The search covers 12 crystals of space group I4mm, with the goal of a c-axis Drude plasma energy of 2.666 eV within 0.200 eV. One candidate at a time is calculated with PBEsol, run in Quantum ESPRESSO 7.5.

Previous calculations supply the volume per atom of all candidates, as shown in the table below.

| candidate | volume per atom (Å³) |
|---|---|
| NbWMo | 16.063 |
| ZrHfSiN3 | 10.575 |
| WSiGe | 14.105 |
| ZrHfAlN3 | 10.727 |
| CdIrSi3 | 16.204 |
| MoSiGe | 14.016 |
| TaNbMo | 16.685 |
| ScIrSi3 | 16.033 |
| VSiGe | 13.366 |
| TiNbMo | 16.195 |
| CaIrSi3 | 17.083 |
| TiTaMo | 16.258 |

In earlier results for crystals of space group I4mm, candidates with a larger volume per atom have mostly had a higher c-axis Drude plasma energy. This is used here to narrow the choice.

The search starts with CdIrSi3. Its calculated c-axis Drude plasma energy is 4.294 eV. The value is above the target. The next candidate therefore has a smaller volume per atom: MoSiGe, at 14.016 Å³, gives 2.590 eV. That value is close enough to the target of 2.666 eV, so this crystal is the one sought.